Our goal here: a density of 4.108 g/cm³ for CaZn2P2 (P-3m1), within 0.009 g/cm³, by choosing the right biaxial strain in the (11-20) plane. All runs are done with PBE+D3 in SIESTA. You can pick from -1.5, -0.75, 0, +0.75 and +1.5 %, and no other settings are possible for the runs.

At +1.5 %, our first calculation gives 4.025 g/cm³.

We know that stretching a crystal usually lowers its density. With the current value too low, that points towards 0 %, and the run there gives 4.111 g/cm³.

This is within the tolerance of the target, so the search stops here.